Solving for the biaxial strain in the (001) plane at which ZrSO (P4/nmm) reaches a target minimum direct gap

The biaxial strain in the (001) plane is varied for ZrSO (P4/nmm). The aim is a minimum direct gap of 1.694 eV, with a tolerance of 0.010 eV. VASP 6.6.1 computes each run with G0W0@PBE. The crystal structures were relaxed beforehand with PBE. Only the following settings can be computed: -1.5, -0.75, 0, +0.75 and +1.5 %.

A run at −1.5 % comes first. It returns 1.505 eV. An extreme setting was tried first. The value there is too low. Only one direction is left open. Setting 0 % is run next. It yields 1.637 eV. The linear estimate from the last two runs is about +0.65 %. We run the nearest setting, +0.75 %. The result is 1.700 eV. This matches the target of 1.694 eV within the tolerance. The search ends after three runs.

Below is the complete list of runs, in the order in which they were done.

```
strain (%)  minimum direct gap (eV)
−1.5                          1.505
0                             1.637
0.75                          1.700
```